# Which of the films with (101) faces has the work function we are after?

Out of 13 films with (101) faces, which one comes to a work function of 3.782 eV, within 0.080 eV? We check the candidates one after another with r2SCAN in the unnamed code. The table below collects the mean nearest-neighbour distance of each candidate, taken from earlier calculations.

```
candidate      crystal structure    film  mean nearest-neighbour distance (Å)
Zr2Fe(101)                I4/mcm   6.3 Å                                 2.50
TiNb2Mo3(101)             P4/mmm  12.0 Å                                 2.67
TaSn2(101)                I4/mcm   8.6 Å                                 2.78
Nb2Ni(101)                I4/mcm  11.4 Å                                 2.53
WMo8(101)                 I4/mmm   8.9 Å                                 2.61
TiCu(101)                 P4/nmm  13.8 Å                                 2.56
VO2(101)                P4_2/mnm   7.2 Å                                 1.75
Th3Si2(101)               P4/mbm   7.3 Å                                 2.80
Sc3AlCu2(101)             P4/mmm   9.2 Å                                 2.74
Th2Al(101)                I4/mcm   6.7 Å                                 3.05
Zr2Rh(101)                I4/mcm   4.2 Å                                 2.55
Ti2Pd(101)                I4/mmm   5.9 Å                                 2.68
CuO(101)                P4_2/mmc  10.2 Å                                 1.87
```

For films with (101) faces, earlier results show that mean nearest-neighbour distance and work function tend to move in opposite directions: a larger mean nearest-neighbour distance mostly means a smaller work function. We use this to pick the next candidate.

The first candidate is VO2(101), with a work function of 5.129 eV.

The value lies above the target. A crystal with a larger mean nearest-neighbour distance should help, so Nb2Ni(101) (2.53 Å) is next, giving 4.138 eV.

A straight line through the last two results puts the target at a mean nearest-neighbour distance of about 2.81 Å. Of the crystals left, Th3Si2(101) comes closest, at 2.80 Å, and it gives 3.174 eV.

On a straight line through the last two results, the target falls at a mean nearest-neighbour distance of about 2.63 Å. So we try WMo8(101), the closest one left at 2.61 Å, and get 3.833 eV.

That settles it: this crystal is the one we were after.